## Screening of crystals that contain lithium for a chosen volume per atom

Among 15 crystals that contain lithium, one with a volume per atom of 22.2 Å³, within 0.8 Å³, was sought by calculating candidates in sequence with VASP and PBEsol.

The search draws on the known mean atomic mass of each candidate, given in this table.

```
candidate           mean atomic mass (u)
LiGd (CsCl type)                    82.1
LiGaS2 (Amm2)                       35.2
Li3Pd (Cu3Au type)                  31.8
Li2BrCl (Pmc2_1)                    32.3
LiScAs2O7 (C2)                      28.5
Cs2LiYCl6 (Fm-3m)                   57.4
Li2TaPO6 (R3)                       32.2
Li2SnPbI6 (P4/mmm)                 110.1
LiTaO3 (Pnma)                       47.2
Li3Al2NiO6 (C2/m)                   19.1
LiMg2Pt (P6_3/mmc)                  62.7
LiVO2 (P4/mmm)                      22.5
LiCuIr2O6 (R3)                      55.1
LiLa2Rh2 (P4/mbm)                   98.1
Li2AlRu (F-43m)                     35.5
```

Earlier results show a tendency among crystals that contain lithium: a higher mean atomic mass mostly goes with a larger volume per atom. This served as a guide for the choice.

A first calculation for LiGaS2 gave 18.7 Å³.

The value was too low. Li2AlRu has a higher mean atomic mass (35.5 u) and gave 13.1 Å³.

With Li2AlRu, the value moved away from the target instead of toward it, so the mean atomic mass cannot be the only factor. As the result was below the target, the next candidate needed a higher mean atomic mass. LiMg2Pt, with 62.7 u, gave 17.5 Å³.

From the last two results, a linear estimate pointed to a mean atomic mass of about 91.8 u. Among the remaining candidates, LiLa2Rh2 was closest, with 98.1 u, and its result was 22.1 Å³.

This crystal is the one that was sought, and the search ended after four runs.